Choosing the strain along [001] under uniaxial stress for a target band gap in GaInTl2Se4 (I-42m)

We want to know at what strain along [001] under uniaxial stress the band gap of GaInTl2Se4 (I-42m) comes to 1.27 eV, give or take 0.01 eV. To find out, we run HSE06@PBE in GPAW. Structure relaxation was done beforehand, using PBE. Runs can only be done at the following settings: 0, +1.5, +3 and +4.5 %.

Starting at 0 %, we obtain 1.16 eV.

The first run, at the outermost setting, gave a value that is too low. With that, the search can only move in one direction. Next comes +3 %, with a result of 1.27 eV.

The run at +3 % gives 1.27 eV, which is within tolerance. The search took two runs.